Using MACE with MACE-MPA-0, runs at several values of the biaxial strain in the (100) plane are made until the in-plane stress of NiPdSiGe (Pm) is within 0.4 GPa of -1.7 GPa. Runs are available only at the following settings: -2, -1, +1 and +2 %.

At -2 %, the starting point, the result is -3.9 GPa.

The value so far is too low. Since more stretching needs more tensile stress, the next setting to try is -1 %, and it gives -1.9 GPa. That falls within the tolerance, which completes the search in two runs.